**Finding the strain along [0001] under uniaxial stress that gives Mg2ZnO3 (P-3m1) a chosen mean nearest-neighbour distance**

For Mg2ZnO3 (P-3m1), the mean nearest-neighbour distance depends on the strain along [0001] under uniaxial stress. We look for the setting that gives 2.125 Å, within 0.001 Å, using PBE in VASP. Not every setting can be computed. The runs are limited to -3.6, -2.4, -1.2 and 0 %.

The first run, at -1.2 %, gives 2.123 Å.

Here the result is too low. Since stretching a crystal usually moves its atoms apart, we can tell where to look rather than guess. The next run uses 0 %, and it yields 2.128 Å. The search ends without a match. The results for -1.2 % and 0 % bracket 2.125 Å, yet neither falls within the tolerance. We keep -1.2 % as the closest, at 2.123 Å. A linear estimate places the target near -0.7 %.